## Choosing one of the crystals that contain chromium by its elastic constant C11

Among 15 crystals that contain chromium, I searched for the one whose elastic constant C11 is 160.11 GPa, with a tolerance of 10.00 GPa. I calculated the elastic constant C11 for each candidate in turn using PET-OMat-S in UPET.

The following table shows the mean nearest-neighbour distance of the candidates, as known from earlier calculations.

| candidate | mean nearest-neighbour distance (Å) |
|---|---|
| LaScCrGa6 (F-43m) | 2.616 |
| HfTi3CrN5 (I4mm) | 2.084 |
| NbCrW2P2 (P4mm) | 2.536 |
| NbCrWSi6 (I4mm) | 2.549 |
| TiCrPb2O6 (P4/mmm) | 2.124 |
| Cr3Re (P4/mmm) | 2.537 |
| MnCrTl2Cl6 (P4/mmm) | 2.697 |
| CrInCoCu (P4mm) | 2.568 |
| CrMoO6 (P4/mmm) | 1.880 |
| Cr3In2 (R-3m) | 2.467 |
| ZrCrCN (R3m) | 2.167 |
| Nb2Cr2CN (P4mm) | 2.041 |
| Cr2WN3 (P-6m2) | 2.081 |
| Hf2Ti2CrC5 (R-3m) | 2.190 |
| CrFe3Si4 (R3) | 2.277 |

For crystals that contain chromium, earlier results suggest that the elastic constant C11 is mostly lower when the mean nearest-neighbour distance is larger. I used this rule to pick candidates. The first candidate I calculated was HfTi3CrN5, and its elastic constant C11 came out as 443.26 GPa. Since the result was above the target, I moved to a larger mean nearest-neighbour distance and tried LaScCrGa6 (2.616 Å), which gave 165.69 GPa. So this is the crystal I was searching for, and I stopped at this point.